Which of the crystals that contain indium reaches the wanted effective hole mass?

Which of 10 crystals that contain indium has an effective hole mass of 0.550 mₑ, within 0.030 mₑ? We calculate the effective hole mass one candidate at a time with PBEsol in VASP. The table below lists the band gap of each candidate from earlier calculations.

| candidate | band gap (eV) |
|---|---|
| Al2In4As5P (Cm) | 0.38 |
| Y2ScInN4 (I-4m2) | 0.73 |
| LiInCl2 (P4/mmm) | 1.51 |
| GaIn2N3 (Immm) | 0.32 |
| ScGa3In2N6 (Cm) | 1.14 |
| Ga2In2SbP3 (Fmm2) | 0.31 |
| Al5InAs3P3 (Cm) | 1.17 |
| Al2InBN4 (Pm) | 2.26 |
| ScAlIn2N4 (I-4m2) | 0.84 |
| Al5InSbAs5 (Pm) | 0.81 |

Earlier results for crystals that contain indium show that those with a larger band gap mostly have a larger effective hole mass. We use this to guide the choice.

We begin with Al5InSbAs5 and obtain an effective hole mass of 0.205 mₑ.

The result is too low. Next comes Al5InAs3P3, whose band gap is larger at 1.17 eV, and it yields 0.244 mₑ.

The value falls short, and LiInCl2 (band gap 1.51 eV, which is larger) comes next, giving 0.781 mₑ.

No untried candidate lies in the range the search now points to. The results and the search rule call for a band gap between 1.17 eV and 1.51 eV. The closest we get is 0.781 mₑ, for LiInCl2, so the search ends without a match.